### Finding a crystal with a chosen volume per atom among crystals of space group Pa-3

Which of 12 crystals of space group Pa-3 has a volume per atom of 14.0 Å³, to within 0.5 Å³? We calculate the volume per atom for one candidate at a time, using r2SCAN in VASP 6.6.1. We begin with the mean atomic mass, already known for each candidate and collected in the table.

\begin{tabular}{lr}
\hline
candidate & mean atomic mass (u) \\
\hline
RuTe2 & 118.76 \\
BaO2 & 56.44 \\
CdO2 & 48.14 \\
CuS2 & 42.56 \\
CoS2 & 41.02 \\
PdAs2 & 85.42 \\
IrO2 & 74.74 \\
PdP2 & 56.12 \\
PtN2 & 74.36 \\
VTe2 & 102.05 \\
ZnO2 & 32.46 \\
CoP2 & 40.29 \\
\hline
\end{tabular}

For crystals of space group Pa-3, earlier results indicate that mean atomic mass and volume per atom mostly rise together: those with a higher mean atomic mass tend to have a larger volume per atom. We let this steer the search.

The search opens with VTe2, whose volume per atom is 26.1 Å³. This is too high, so we turn to a crystal with a lower mean atomic mass: CoS2, whose mean atomic mass is 41.02 u. It gives 14.0 Å³. This is the crystal we were looking for, and it took two runs to find it.